For AlAgSe2 (I-42d), we searched for the biaxial strain in the (110) plane that brings the band gap to 1.493 eV, allowing a deviation of 0.010 eV, using SCAN as implemented in VASP 6.6.1. Before the calculations reported here, each structure was relaxed with PBE. Runs are available at -3, -1.5, 0, +1.5 and +3 % and at no other settings.

The first run, at 0 %, gives 1.544 eV.

Since the result is too high and one run alone does not show the direction, a second run followed at +1.5 %. It yields 1.490 eV.

This meets the target of 1.493 eV within the tolerance, which concludes the search.

An interpolation between the runs places a value of exactly 1.493 eV at roughly +1.42 %.